Here we search for the strain along [111] under uniaxial stress at which the band gap of Y2Ge2O7 (Fd-3m) equals 3.01 eV to within 0.01 eV, using PBE in VASP. We can only run the calculation at -1.2, 0, +1.2 and +2.4 %.

The starting point is 0 %, with a result of 2.99 eV. This is below the target, and one point is not enough to show which way to move. A second run at +1.2 % gives 2.92 eV. Since the last step made things worse, the next run is on the other side, at -1.2 %, and it gives 3.05 eV. Between -1.2 % and 0 % the result crosses the target of 3.01 eV, but there is no setting between them to try, and neither result is within the tolerance. The best we have is 0 %, at 2.99 eV. A linear estimate puts the crossing near -0.4 %.